This section determines the biaxial strain in the (001) plane that gives ZnCdHgTe3 (Imm2) an in-plane stress of -0.77 GPa, within 0.10 GPa, from PBEsol calculations in GPAW 26.7.0. The available settings are limited to -3, -1.5, +1.5 and +3 %.

The first run, at +1.5 %, gives 0.67 GPa.

The current value is too high. Since more stretching needs more tensile stress, the next run uses -1.5 % and gives -0.74 GPa.

With -0.74 GPa at -1.5 %, the target of -0.77 GPa is met.